Among 11 crystals that contain zinc, one is sought whose formation energy lies within 0.07 eV/atom of -1.16 eV/atom. The formation energy is obtained candidate by candidate from WC calculations in SIESTA 5.4.2. Earlier calculations give the mean nearest-neighbour distance of every candidate, as set out in the following table.

```
candidate     structure  mean nearest-neighbour distance (Å)
TiZnO3              R-3                                1.902
MgZn2CdSeS3          Cm                                2.386
ZnSiTe3             R3c                                2.700
Mg2ZnCdO4           R3m                                2.156
ZnCd3Se4           P3m1                                2.583
ZnCd3O4           P-43m                                2.061
ZnHg2TeSe2         Immm                                2.779
Mg4ZnHgAs4         P3m1                                2.676
Zn4Si2GeSnN8         P1                                1.863
Lu2Zn3In3          Pmm2                                2.855
Zn3HgTe2S2         P3m1                                2.452
```

For crystals that contain zinc, earlier calculations indicate that the formation energy is mostly higher where the mean nearest-neighbour distance is larger. The selection of candidates follows this trend.

1. Zn3HgTe2S2 is taken first. Its formation energy is -0.40 eV/atom.
2. The value lies above the target, so ZnCd3O4, whose mean nearest-neighbour distance of 2.061 Å is smaller, is calculated next, giving -1.17 eV/atom.

This crystal meets the target within the tolerance and is the one sought, found after two runs.